# Selection of crystals that contain aluminium by minimum direct gap

Question: which of 8 crystals that contain aluminium has a minimum direct gap of 3.801 eV, within 0.080 eV? Method: WC in FLEUR, one candidate per run. The crystal structures had been relaxed with PBE before these calculations. The table below gives the known mean atomic mass of every candidate.

| candidate | mean atomic mass (u) |
|---|---|
| LuAl2BiO6 (P4/mmm) | 53.4 |
| ScAlGaInO6 (Cm) | 35.2 |
| Al4AsP3 (Amm2) | 34.5 |
| AlAuS2 (P6_3/mmc) | 72.0 |
| CdAl2O4 (spinel) | 32.9 |
| AlGaO3 (R32) | 28.9 |
| Al2AsP (R3m) | 40.0 |
| AlN (wurtzite) | 20.5 |

Among crystals that contain aluminium, those with a higher mean atomic mass mostly have a smaller minimum direct gap. The search uses this as a guide. Starting with AlAuS2 gives 1.741 eV. The result is below the target. The next candidate should have a lower mean atomic mass. ScAlGaInO6, at 35.2 u, gives 2.603 eV. Too low. AlN is chosen next for its lower mean atomic mass of 20.5 u. The result is 3.981 eV. This is too high. A crystal with a higher mean atomic mass is next: AlGaO3, with 28.9 u. It gives 3.793 eV. That is close enough to 3.801 eV. This crystal is the one looked for.